### Screening crystals that contain gallium by band gap

One at a time, 13 crystals that contain gallium are calculated with r2SCAN in the unnamed plane-wave code until one has a band gap of 2.85 eV, within 0.08 eV. The table lists the mean atomic mass of each candidate, which is already known.

```
candidate	structure	mean atomic mass (u)
Sr4AlGa3Ge4	P-6m2	73.1
Ga5InN6	Cm	45.6
Al6GaInAs8	Imm2	59.1
Ga4SeS3	Pm	56.8
InGaZnO4	R3m	44.8
AlGa2InAs4	Amm2	72.6
GaCuTe2	P4/mmm	97.1
Ga3InAs4	Amm2	78.0
Ga7Sb6As	R3m	92.4
Y2Ga8Cu	P4/mmm	72.6
GaInAs2	Pmc2_1	83.6
Ga2In2Sb3P	R3m	95.7
Ga3AlN4	Cm	36.5
```

Earlier results suggest a rule for crystals that contain gallium. Those with a higher mean atomic mass mostly show a smaller band gap, and the next candidate is picked accordingly. For Ga7Sb6As, the first candidate, the band gap is 0.00 eV. Too low. The next candidate should have a lower mean atomic mass, so Ga3AlN4 (36.5 u) is tried. It gives 2.90 eV. That result meets the target of 2.85 eV, and the search stops after two runs.